## Screening crystals of space group I2_12_12_1 by band gap

The goal is a band gap of 2.1 eV, within 0.1 eV. There are 10 crystals of space group I2_12_12_1 to choose from, and each is calculated with PBEsol in VASP 6.6.1 only when needed.

For each candidate, the mean nearest-neighbour distance was obtained in earlier calculations. The values are collected here.

```
candidate,mean nearest-neighbour distance (Å)
TiSeS,2.3031
AsNO,1.7607
InAgTeSe,2.6558
BeSnTeC,2.1401
MgSnBiP,2.6330
AlIn3P4,2.4595
SiGe,2.3798
AlGaSbAs,2.5133
InAg5AuSn,2.9236
AlGaBiAs,2.5389
```

Earlier results for crystals of space group I2_12_12_1 show that those with a larger mean nearest-neighbour distance mostly have a smaller band gap, and this guides the choice.

The search begins with AlIn3P4, whose band gap is 1.1 eV.

The result is too low, so the search moves to a smaller mean nearest-neighbour distance. For BeSnTeC, with 2.1401 Å, the value is 0.0 eV.

The result for BeSnTeC moved away from the target, against the rule of thumb, so mean nearest-neighbour distance is not all that counts. The search goes on. Since the result is too low, we pick a crystal with a smaller mean nearest-neighbour distance, namely AsNO (1.7607 Å), and get 2.1 eV.

This crystal matches the target of 2.1 eV within the tolerance, so it is the one we were looking for.